This report tracks a search among 10 crystals of space group P-4m2 for a band gap of 0.5 eV within 0.1 eV, using HSE06 in VASP 6.6.1, one candidate per run. All calculations use structures relaxed with r2SCAN.

Each candidate's mean atomic mass is known beforehand:

\begin{tabular}{lr}
\hline
candidate & mean atomic mass (u) \\
\hline
GaAgSe2 & 84 \\
YNbO4 & 41 \\
LuNbO4 & 55 \\
ScNbO4 & 34 \\
In2BiSb & 140 \\
LaNbO4 & 49 \\
Ga3AgAs2Te2 & 90 \\
AlInAs2 & 73 \\
ZnSiP2 & 39 \\
ScIn5N6 & 59 \\
\hline
\end{tabular}

The choice is guided by earlier results for crystals of space group P-4m2: there, a higher mean atomic mass mostly means a smaller band gap.

The first calculation, for YNbO4, gives 3.2 eV. This is too high, so next is a crystal with a higher mean atomic mass: In2BiSb, with 140 u. It gives 0.0 eV. Since the value is too low, we pick Ga3AgAs2Te2, whose mean atomic mass is lower at 90 u. The result is 0.7 eV. The search has ended without a match. The results so far and the search rule put the wanted mean atomic mass between 90 u and 140 u, but no untried candidate falls in that range. The closest result came from Ga3AgAs2Te2, with 0.7 eV.